The target is a density of 7.12 g/cm³, within 0.08 g/cm³, among 12 crystals of space group P4/nmm. Each candidate is calculated separately with LDA in CP2K. For all candidates the mean atomic mass is known beforehand:

```
candidate  mean atomic mass (u)
CuSnO2                     53.6
ZrS                        61.6
InAs                       94.9
MoSO                       48.0
ZrAg                       99.5
SnSO                       55.6
CaMnZn                     53.5
CoS                        45.5
KLaTiO4                    41.4
Sb2Te                     123.7
YCuAs2                     75.6
LaIO                       93.9
```

The choice is guided by earlier results for crystals of space group P4/nmm: where the mean atomic mass is higher, the density is mostly higher as well. Calculated first, ZrS gives 6.07 g/cm³. Too low. Moving to a higher mean atomic mass, the next candidate is LaIO (93.9 u), which yields 6.23 g/cm³. The value is too low, so Sb2Te is tried next for its higher mean atomic mass of 123.7 u. It gives 7.20 g/cm³. The search therefore ends here with the crystal sought.